## Searching over the biaxial strain in the (001) plane for a wanted density in Cr3GaB4 (Pmmm)

At which biaxial strain in the (001) plane does the density of Cr3GaB4 (Pmmm) reach 6.302 g/cm³, within 0.010 g/cm³? Calculations with PBE+rVV10L in VASP should answer this. The available settings are 0, +1.2, +2.4 and +3.6 %, and no others.

Run one is at 0 % and yields 6.399 g/cm³. The value so far is too high. Since stretching a crystal usually lowers its density, the next setting to try is +2.4 %. It gives 6.204 g/cm³.

The last two runs, joined by a straight line, point to about +1.2 %. So the next run is at +1.2 %, the nearest setting available, and it gives 6.301 g/cm³. That is within the tolerance, so the search stops here.

Every calculation mentioned above appears below, in running order.

| strain (%) | density (g/cm³) |
|---|---|
| 0 | 6.399 |
| 2.4 | 6.204 |
| 1.2 | 6.301 |